At which biaxial strain in the (0001) plane does the density of AlAgS2 (P6_3/mmc) reach 4.13 g/cm³, within 0.01 g/cm³? We answer this with MS0 calculations in VASP 6.6.1. The accessible settings are restricted to 0, +1, +2 and +3 %.

The first run, at 0 %, gives 4.20 g/cm³. The value is too high. Since stretching a crystal usually lowers its density, the next setting is +1 %, which gives 4.13 g/cm³. This meets the target of 4.13 g/cm³ within tolerance, ending the search after two runs.